At which pressure does the phonon-limited electron mobility at 300 K of GaP (zinc blende) reach 280.08 cm²/(V s), within 0.50 cm²/(V s)? I answer this question with calculations using PBEsol in Quantum ESPRESSO. For the mobility, the bands were fitted to HSE06 in VASP, and the electron–phonon couplings come from a GGA in Quantum ESPRESSO. Calculations are available only at the following settings: 0, 0.5, 1 and 1.5 GPa.

At 0 GPa, the starting point, the result is 278.72 cm²/(V s). I began at one end of the range of settings, and the result there was too low. All remaining candidates lie on the opposite side, so the second run uses 1 GPa. It gives 286.38 cm²/(V s). Since the target is bracketed by the runs at 0 GPa and 1 GPa, the next run was at 0.5 GPa, between the two. The result is 281.02 cm²/(V s). I have to conclude that none of the available settings is within the tolerance. The results for the neighbours 0 GPa and 0.5 GPa bracket the target of 280.08 cm²/(V s). Of these, 0.5 GPa comes closest, giving 281.02 cm²/(V s). A straight line through the two results would meet the target at roughly 0.30 GPa.